Which biaxial strain in the (001) plane gives Ta2SbAsO8 (P1) a minimum direct gap of 2.96 eV, to within 0.01 eV? r2SCAN runs in VASP settle this. Runs are possible only at the following settings: -1.5, -0.75, 0, +0.75 and +1.5 %.

A first run at −1.5 % yields 2.93 eV. An extreme setting was tried first, and its value is too low. The search therefore moves to the remaining side, starting with −0.75 %, which yields 2.96 eV. That is within the tolerance. The search stops here, after two runs.